### Choice of the pressure for a wanted volume per atom in Cd3TeC (Pmmm)

For Cd3TeC (Pmmm), a volume per atom of 22.956 Å³ is wanted, within 0.080 Å³. The pressure that gives it is found from PBE calculations in CP2K. Runs are possible only at 0, 1, 2 and 4 GPa.

The search is started at 0 GPa. The result is 23.808 Å³. The present value is too high. The side to search is set by a known relation: pressure lowers the volume per atom. Accordingly 2 GPa is used. It yields 22.931 Å³. This is within the tolerance, and the search ends. The exact target, 22.956 Å³, is expected at about 1.94 GPa by interpolation between the runs.